We look for a crystal with a maximum zone-centre phonon frequency without LO shift of 256.8 cm⁻¹, give or take 20.0 cm⁻¹, among 13 crystals that contain arsenic. Each candidate is calculated in turn with PBEsol in VASP. The candidates and their bulk modulus, as known from earlier calculations, are these:

```
candidate    structure  bulk modulus (GPa)
AlGa4As4P        I-4m2                  73
GaInSbAs          P4mm                  46
Ga3Sb2As          Imm2                  56
Ga5InAs6          P3m1                  65
Al3AsP2             Cc                  82
AlIn3As4         P-4m2                  59
MgAs2O6       P4_2/mnm                 196
AlGa2AsN2         Imm2                 128
In5As3P2           R3m                  59
LaAsO4          I4_1/a                 137
In4SbAs3         I-42m                  52
Ga2In2Sb3As       Pmm2                  50
Al2In3As4N         R3m                  69
```

To choose among the candidates, we relied on a trend seen in earlier results for crystals that contain arsenic: a higher bulk modulus mostly comes with a higher maximum zone-centre phonon frequency without LO shift.

The search begins with In5As3P2. Its maximum zone-centre phonon frequency without LO shift is 315.6 cm⁻¹. To bring the value down, we take GaInSbAs, which has a lower bulk modulus (46 GPa). This gives 202.7 cm⁻¹. A straight-line estimate through the latest two results gives a bulk modulus of about 52 GPa. Of the candidates not yet calculated, In4SbAs3 lies nearest, at 52 GPa, and yields 214.4 cm⁻¹. To bring the value up, we take Ga3Sb2As, which has a higher bulk modulus (56 GPa). This gives 251.2 cm⁻¹. This crystal is the one the search was after. Finding it took four runs in total.